# Search among crystals of space group R-3m for a target heat capacity at 300 K

This search looked for a heat capacity at 300 K of 15.97 J/(K·mol of atoms), within 0.40 J/(K·mol of atoms), among 14 crystals of space group R-3m. The heat capacity at 300 K was computed candidate by candidate with PBEsol in VASP 6.6.1. Each candidate's mean nearest-neighbour distance, as obtained in earlier calculations, is given in the following table.

```
candidate  mean nearest-neighbour distance (Å)
Ca2PCl                                   2.852
KLaO2                                    2.543
LuTlSe2                                  2.911
V2MoB6                                   1.924
InAgO2                                   2.090
CdPb3S4                                  2.864
Sr2PI                                    3.117
TaNbC2                                   2.219
KLaS2                                    2.966
RbLaS2                                   3.001
NaInS2                                   2.694
Zr2HfB6                                  2.045
Sc2AlInN4                                2.190
CsLaS2                                   3.041
```

For crystals of space group R-3m, earlier results indicated that the heat capacity at 300 K was mostly higher when the mean nearest-neighbour distance was larger. Candidates were picked on that basis. The first candidate was Sr2PI, with a calculated heat capacity at 300 K of 24.61 J/(K·mol of atoms). Above target, so the search moved to a smaller mean nearest-neighbour distance: Zr2HfB6 (2.045 Å) gave 16.07 J/(K·mol of atoms). With this result inside the tolerance, the crystal was identified and no further candidates were examined. The search used two runs.